### Identification of a crystal with a specified shear modulus among crystals that contain sulfur

A crystal with a shear modulus of 18 GPa, within a tolerance of 1 GPa, is sought among 9 crystals that contain sulfur. Calculations are performed one crystal at a time, with PBEsol in GPAW 26.7.0.

The following values of volume per atom were taken from earlier calculations on the candidates.

```
candidate     structure  volume per atom (Å³)
NiS           rock salt                  12.6
CdCu2SiSe2S2       Fmm2                  20.3
LiIrS2            P-3m1                  15.6
BeHgS2             P3m1                  19.3
CdS            wurtzite                  24.6
Ca2MgS3           P-3m1                  20.7
Hg4TeS3            P3m1                  27.7
ZnS            wurtzite                  19.2
Zn3TeSeS           P3m1                  23.0
```

Among crystals that contain sulfur, a larger volume per atom has mostly been found together with a lower shear modulus in earlier results, and the search is guided accordingly.

1. The search begins with LiIrS2, giving 45 GPa.
2. Since the value was above the target, CdS was tried next, with a larger volume per atom of 24.6 Å³. The result was 17 GPa.

With this result inside the tolerance, the search among the crystals was concluded after two runs.